Goal: a c-axis lattice thermal conductivity at 300 K of 223.9 W/(m K), within 9.0 W/(m K), among 12 crystals of two elements. Candidates are run singly with r2SCAN in the unnamed plane-wave code.

The candidates and their Debye temperatures, from earlier calculations:

| candidate | structure | elastic Debye temperature (K) |
|---|---|---|
| Si7Ge5 | P3m1 | 496 |
| Si3N4 | P6_3/m | 974 |
| Ga2O3 | R-3c | 627 |
| ZnS | wurtzite | 360 |
| Si5Ge | P3m1 | 581 |
| CdSe | wurtzite | 180 |
| GaAs | wurtzite | 348 |
| CdO | wurtzite | 204 |
| SiO2 | P3_221 | 569 |
| Si5Sn | P3m1 | 493 |
| ZnO | wurtzite | 399 |
| GaN | wurtzite | 636 |

Earlier results for crystals of two elements mostly pair a higher Debye temperature with a higher c-axis lattice thermal conductivity at 300 K. The next candidate is chosen on that basis.

The first candidate is Si5Sn, with a c-axis lattice thermal conductivity at 300 K of 28.3 W/(m K). Si3N4 follows, chosen for its higher Debye temperature of 974 K. Result: 320.1 W/(m K). Ga2O3 follows, chosen for its lower Debye temperature of 627 K. Result: 16.9 W/(m K). The result is below target. Next is GaN, with a higher Debye temperature of 636 K, giving 227.7 W/(m K). With this result inside the tolerance, this crystal is the answer. The search ends.